### Searching among crystals of space group P4/mmm for a chosen density

Among 9 crystals of space group P4/mmm, we look for one whose density is 7.374 g/cm³, to within 0.300 g/cm³. Each candidate is calculated separately with PBEsol, using the unnamed plane-wave code. The table below lists the mean atomic mass of each candidate, which is already known.

| candidate | mean atomic mass (u) |
|---|---|
| TaNb | 136.9 |
| SrCaF4 | 33.9 |
| Hg3SnTe2S2 | 130.0 |
| TiGaRu2 | 79.9 |
| LaYGa2O6 | 46.3 |
| TiNb3 | 81.6 |
| Al4CuIr5 | 113.3 |
| GaNi5As | 62.6 |
| LiInO | 45.9 |

Earlier results for crystals of space group P4/mmm show that those with a higher mean atomic mass mostly have a higher density. We use this to guide the choice of candidates.

Our starting candidate is LiInO. Its density turns out to be 5.772 g/cm³. This is too low, so we turn to a crystal with a higher mean atomic mass: GaNi5As, whose mean atomic mass is 62.6 u. It gives 8.815 g/cm³. From a linear estimate based on the last two runs, the target should lie at a mean atomic mass near 54.7 u. The closest candidate left is LaYGa2O6, with 46.3 u. Its result is 6.865 g/cm³. So the search ends without a match. Taking the results so far together with the rule that guided the search, the crystal we want should have a mean atomic mass between 46.3 u and 62.6 u, yet none of the candidates we have not tried falls in that range. The closest we came was LaYGa2O6, at 6.865 g/cm³.